The question here is at which strain along [1-100] under uniaxial stress the uniaxial stress of WSe2 (P6_3/mmc) reaches -3.109 GPa, within 0.300 GPa, and calculations with GFN1-xTB in tblite 0.8.0 are used to answer it. Runs are possible at no settings other than -1.6, -0.8, +0.8 and +1.6 %, so the question can be answered only to within the spacing of this set.

The search opens with a run at -0.8 %, which gives -1.438 GPa.

It is known that more stretching needs more tensile stress. With the current value too high, this fixes the side on which the search must continue, and the run with -1.6 % returned -3.011 GPa. At -1.6 % the value of -3.011 GPa is close enough to -3.109 GPa, and the search is complete after two runs.